The question is at which biaxial strain in the (110) plane the in-plane stress of CuRh2Se4 (spinel) comes to -0.48 GPa, within 0.10 GPa. It was answered by calculations with PBEsol using VASP. The settings available for the runs are limited to -1, -0.5, +0.5 and +1 %.

A first run was made at -1 % and gave -1.06 GPa. The result up to this point was too low. This, together with the fact that more stretching needs more tensile stress, led to +0.5 % being calculated next, and 0.50 GPa was obtained. A straight line through the last two runs reaches the target at about -0.44 %. The nearest available setting, -0.5 %, gave -0.51 GPa. This lies within the tolerance, and the search was ended after three runs.